SiS2 (Ibam): finding the share of S replaced by Te that gives a chosen band gap

Goal: find the share of S replaced by Te at which SiS2 (Ibam) has a band gap of 0.41 eV (±0.10 eV). All runs used r2SCAN+D4 in VASP 6.6.1. Runs are only available at 0, 25, 50, 75 and 100 %.

At 75 % the result is 0.96 eV. That is too high, and one run doesn't tell which way to go, so I tried 50 %: 1.34 eV. Wrong direction, so next is 100 % on the other side: 0.46 eV. That meets the target of 0.41 eV within the tolerance, so no further runs are needed.